Finding the pressure that gives Ta2O5 (I4/mmm) a target lattice parameter c

The aim of this search is to find the pressure at which the lattice parameter c of Ta2O5 (I4/mmm) reaches 9.51 Å, within 0.03 Å. Each run is a PET-OMAD-S+D3(BJ) calculation in UPET. The set of settings for which runs can be carried out is fixed to 0, 2.5, 5 and 10 GPa.

At 10 GPa, the first calculation gives 8.91 Å. The next setting follows from the fact that pressure usually shortens the lattice parameters. Since the value so far is too low, the run is made at 5 GPa, and the result is 9.25 Å. The last step helped without going far enough, so the search goes on to 0 GPa. There the result is 9.49 Å. With this result inside the tolerance, the workflow stops, having used three runs in total.